Matching a set lattice parameter a among crystals of space group R3

The task is to find, among 10 crystals of space group R3, one whose lattice parameter a is 4.908 Å within 0.070 Å. Calculations use HSE06 in the unnamed plane-wave code, one crystal at a time. The table gives the known mean atomic mass for every candidate.

```
candidate    mean atomic mass (u)
Li2TaNbSe6                     76
Ru4Si3Ge                       70
TiZn2GeO6                      35
Zn4Si3GeO12                    31
TiZn2SnO6                      39
LiNb2AgO6                      40
Mg2SiGeSe6                     62
Mg2HfGeSe6                     77
TiZn2PbO6                      48
Zn4SiGe3O12                    35
```

The choice is guided by earlier results for crystals of space group R3: where the mean atomic mass is higher, the lattice parameter a is mostly larger as well.

1. Calculated first, LiNb2AgO6 has a lattice parameter a of 5.384 Å.
2. That is too high, so a crystal with a lower mean atomic mass is next: Zn4Si3GeO12, at 31 u. It gives 4.882 Å.

This is the crystal the search was for, and no further candidate is checked.